## On the pressure needed for a given volume per atom in Ge2PbC (P3m1)

To find the pressure that brings the volume per atom of Ge2PbC (P3m1) to 18.1 Å³ within 0.1 Å³, runs with LDA in SIESTA 5.4.2 are made at several settings. Runs could be performed at 0, 2, 4 and 6 GPa and at no other settings.

Starting at 2 GPa, the value obtained is 18.4 Å³. Here the value was too high, and pressure lowers the volume per atom. The next setting chosen on that basis was 4 GPa, giving 18.1 Å³. The result falls within the tolerance, which concluded the search.